Using MACE 0.3.16 with MACE-MPA-0+D3(BJ), runs at several values of the strain along [001] under uniaxial stress are made until the transverse strain of BiClO (P4/nmm) is within 0.050 % of 0.471 %. Runs are available only at the following settings: -2, -1, +1 and +2 %.

A first run at +2 % yields -0.422 %. So far the result is too low. It is known that a crystal that is stretched in one direction usually shrinks across it, which points the search toward +1 %. That run gives -0.218 %.

The last two runs, joined by a straight line, give an estimate of about -2.4 %. The next run therefore goes to -2 %, the nearest available setting, giving 0.481 %. That is within the tolerance, so the search ends here.

The following table gathers every run described so far, listed in the order they were done.

```
strain (%)  transverse strain (%)
2                          -0.422
1                          -0.218
-2                          0.481
```